The task is to pick, from 12 crystals that contain ruthenium, a crystal whose net spin moment per atom is 0.70 μB, within 0.04 μB. The net spin moment per atom is computed with PBE in SIESTA, one candidate after another. The table below lists the density of states near the Fermi level of each candidate, as known from earlier calculations.

| candidate | DOS within 0.2 eV of the Fermi level (states/eV per atom) |
|---|---|
| Ti2MnRu (P4/mmm) | 0.6 |
| Fe2NiRuB2 (Fmm2) | 0.8 |
| CoRu (R-3m) | 1.4 |
| MnNi3Pt3Ru (P4mm) | 1.2 |
| Co3Ru (P-6m2) | 1.2 |
| RuBC (P-6m2) | 0.7 |
| CoNi2RuSi4 (Pm) | 0.4 |
| Zr2VRu3Si3 (Amm2) | 0.6 |
| SrCaRu2O6 (I-42m) | 0.5 |
| NiPtRhRu (Pmmm) | 1.7 |
| Co2Ru (CdI2 type) | 1.5 |
| Mn2Ru3 (Immm) | 1.1 |

Earlier results show that, for crystals that contain ruthenium, those with a higher density of states near the Fermi level mostly have a larger net spin moment per atom. The choice of candidates follows this. I started with CoNi2RuSi4, whose net spin moment per atom comes out as 0.04 μB. This is too low. Going to a higher density of states near the Fermi level leads to Mn2Ru3, at 1.1 states/eV per atom, which gives 0.69 μB. With this result the crystal counts as a match for 0.70 μB, and no further candidates need to be checked.